Target mean nearest-neighbour distance for ZrTiSn2 (Pmn2_1): a scan over biaxial strain in the (010) plane

The target is a mean nearest-neighbour distance of 2.815 Å for ZrTiSn2 (Pmn2_1), with a tolerance of 0.001 Å. The setting varied is the biaxial strain in the (010) plane. Each run uses r2SCAN in VASP. Calculations could be carried out at -2.25, -1.5, -0.75 and 0 % and at no other settings.

At 0 %, the calculation yields 2.823 Å.

The value obtained so far is too high. Since stretching a crystal usually moves its atoms apart, the search moves to −0.75 %. This run gives 2.815 Å. The result is within the tolerance. No further runs are needed.